# Finding the biaxial strain in the (001) plane that gives In5SbAs2P2 (Imm2) the wanted density

This memo records a search for the biaxial strain in the (001) plane at which In5SbAs2P2 (Imm2) reaches a density of 5.261 g/cm³, give or take 0.009 g/cm³. All runs use GFN1-xTB in tblite 0.8.0. The settings open to me are -3, -1.5, 0, +1.5 and +3 %. Nothing in between can be run.

A first calculation at 0 % yields 5.297 g/cm³. It is known that stretching a crystal usually lowers its density. The value I have is too high, so I stepped to +3 % on the appropriate side and obtained 5.221 g/cm³. A linear estimate from the last two points puts the target near +1.4 %. I ran the closest setting, +1.5 %, and got 5.255 g/cm³. The result is within tolerance of the target, so no further runs are needed. Total: three runs.